### Screening crystals of space group P4/mmm by shear modulus

We have 13 crystals of space group P4/mmm. We want one with a shear modulus of 86 GPa, give or take 2 GPa. Each candidate is calculated in turn with PET-OMat-S in UPET. Previous calculations already give one property for each candidate. That property is the mean nearest-neighbour distance. The table shows it.

| candidate | mean nearest-neighbour distance (Å) |
|---|---|
| CdPbSe2 | 2.9994 |
| Ta2SiN | 2.4020 |
| FeAgPd6 | 2.7351 |
| K2NbBiO6 | 2.2169 |
| Ba2VPO6 | 2.0412 |
| TiGa2Ag | 2.8216 |
| MnGa2Ru | 2.6166 |
| FeNi6Sb | 2.5088 |
| PrAlSO2 | 2.1915 |
| CoNiGe4 | 2.4507 |
| Al2CoPt | 2.5496 |
| TiNbAl2Co4 | 2.5510 |
| Cd4Te2SeS | 2.9421 |

Earlier results on crystals of space group P4/mmm help here. Where the mean nearest-neighbour distance is larger, the shear modulus is mostly lower. The next candidate is chosen on this basis.

We start with TiGa2Ag. The result is 49 GPa.

Too low. The next choice is Ta2SiN, whose mean nearest-neighbour distance is smaller, at 2.4020 Å. Its result is 76 GPa.

Drawing a straight line through the last two results gives about 2.2466 Å for the mean nearest-neighbour distance. Of those left, K2NbBiO6 (2.2169 Å) is nearest: 86 GPa.

This crystal is the one sought. The search took three runs.